This section searches 8 sheets that contain iodine for a crystal with an ionisation energy of 6.306 eV, to within 0.050 eV. Each candidate in turn is calculated in the unnamed code with r2SCAN+D3(BJ). Values of the band gap, known from earlier calculations, are available for all candidates and are gathered below.

\begin{tabular}{lrr}
\hline
candidate & form & band gap (eV) \\
\hline
BiSbS2I2 & 2 layers & 1.96 \\
ThTe2I2 & 2 layers & 1.40 \\
MgI2 & 3 layers & 4.25 \\
NbI2O & 2 layers & 1.14 \\
LaYI2O2 & 2 layers & 4.10 \\
HfTe2I2 & single layer & 1.40 \\
ZnI2 & single layer & 3.34 \\
Ga2SnI6 & single layer & 2.61 \\
\hline
\end{tabular}

Within sheets that contain iodine, earlier results show the ionisation energy mostly rising as the band gap does, so that a larger band gap points to a higher ionisation energy. This guides the selection.

We begin with LaYI2O2, which gives 6.686 eV. Being too high, the value points to a smaller band gap. Accordingly, ZnI2 (3.34 eV) is calculated next, giving 6.300 eV. This crystal is the one sought, and the search ends after two runs.